Calculations with AM05 in VASP 6.6.1 are made for one candidate at a time, to find which of 9 crystals of space group P3m1 has a density of states near the Fermi level of 0.466 states/eV per atom within 0.020 states/eV per atom. For each candidate, the volume per atom from earlier calculations is shown in the table.

| candidate | volume per atom (Å³) |
|---|---|
| TiTaMo | 16.24 |
| InAuTe2 | 33.20 |
| NbMoSiC | 12.93 |
| SrAl2GaAs | 23.03 |
| SrZnAl2As | 22.83 |
| CdHgAsCl | 30.19 |
| InAuSe2 | 28.02 |
| Al6CoNi3 | 13.44 |
| InAuS2 | 25.26 |

Earlier results for crystals of space group P3m1 show that a larger volume per atom mostly goes with a lower density of states near the Fermi level. This is used to guide the choice. A density of states near the Fermi level of 0.164 states/eV per atom is obtained for the first candidate, CdHgAsCl. The value lies below the target. The next candidate, SrZnAl2As, has a smaller volume per atom (22.83 Å³) and yields 0.259 states/eV per atom. Too low a value is obtained, so the search moves to a smaller volume per atom. For TiTaMo, with 16.24 Å³, the result is 1.123 states/eV per atom. From the results so far and the rule that guided the search, the wanted crystal is expected to have a volume per atom between 16.24 Å³ and 22.83 Å³. No untried candidate falls in this range, so the search is ended here. The closest result was obtained for SrZnAl2As, with 0.259 states/eV per atom.